We search 14 single layers for an in-plane Young's modulus of 124 N/m. The tolerance is 4 N/m. Candidates are calculated one after the other with SevenNet-l3i5 in SevenNet.

Earlier calculations give the mean nearest-neighbour distance of each candidate:

```
candidate  mean nearest-neighbour distance (Å)
PtS2                                    2.4033
PtO2                                    2.0575
VCrCl6                                  2.3635
Ta3NbS8                                 2.4815
TaTe2                                   2.8111
TiTe2                                   2.7803
Sb                                      2.8710
HfTeSe                                  2.7547
ZrHfBr2N2                               2.4006
SnPb5O6                                 2.2917
BN                                      1.4491
TiSe2                                   2.5665
GaInS2                                  2.4570
SnO2                                    2.1258
```

Earlier results for single layers show that a larger mean nearest-neighbour distance mostly goes with a lower in-plane Young's modulus. This guides the choice.

A first calculation, for ZrHfBr2N2, gives 109 N/m.

Below the target, the search moves to a smaller mean nearest-neighbour distance and takes SnPb5O6 (2.2917 Å). This gives 19 N/m.

Against expectation, SnPb5O6 moved the result away from the target. Mean nearest-neighbour distance is only part of the picture. The search continues. Since the value is too low, we try BN. Its mean nearest-neighbour distance of 1.4491 Å is smaller. The result is 241 N/m.

A straight line gives about 1.8932 Å for the mean nearest-neighbour distance. Among the remaining crystals, PtO2 (2.0575 Å) is nearest. The result is 127 N/m.

It meets the target within the tolerance. The search ends after four runs.